The question is: what strain along [0001] under uniaxial stress brings the minimum direct gap of GeC (P6_3mc) to 2.964 eV, to within 0.040 eV? The calculations use PBEsol in Quantum ESPRESSO. Only the following settings can be used in a run: -4.5, -3, -1.5 and 0 %.

The first run, at 0 %, gives 3.128 eV.

The result of the first run, made at the edge of the range of settings, was above the target. This leaves settings on one side only. Of these, -3 % is run next, with the result 2.700 eV.

A linear estimate from the last two runs puts the target near -1.1 %. We use the closest available setting, -1.5 %. It gives 2.971 eV.

The result meets the target of 2.964 eV within the tolerance. The search stops here.